# A target density for W2MoS6 (Cm): search over the biaxial strain in the (001) plane

The biaxial strain in the (001) plane is sought at which the density of W2MoS6 (Cm) reaches 6.807 g/cm³, within 0.020 g/cm³. This is answered by calculations with GFN1-xTB in tblite 0.8.0. No settings other than -1.2, 0, +1.2 and +2.4 % can be used for the runs.

First, 0 % is tried. It gives 7.091 g/cm³.

The present value is too high. The side to search is set by a known relation: stretching a crystal usually lowers its density. Accordingly +2.4 % is used. It yields 6.819 g/cm³. The target of 6.807 g/cm³ is therefore reached within the tolerance. The search stops here.